## Mean nearest-neighbour distance of MnNiSi (P6_3/mmc) as a function of pressure

Here the mean nearest-neighbour distance of MnNiSi (P6_3/mmc) should come out at 2.338 Å, within 0.001 Å. The unknown is the pressure. We search for it with PBEsol runs in the unnamed plane-wave code. Bear in mind that the runs are limited to 0, 1.5, 3 and 6 GPa.

At 0 GPa, the starting point, the value is 2.344 Å. So far the value is too high. Since pressure usually brings the atoms closer together, the search moves to 3 GPa. The result is 2.332 Å. Fit a straight line to the last two points. It meets the target at about 1.5 GPa. So the next run is at 1.5 GPa, the nearest setting, and gives 2.338 Å. The target is met, so the search finishes.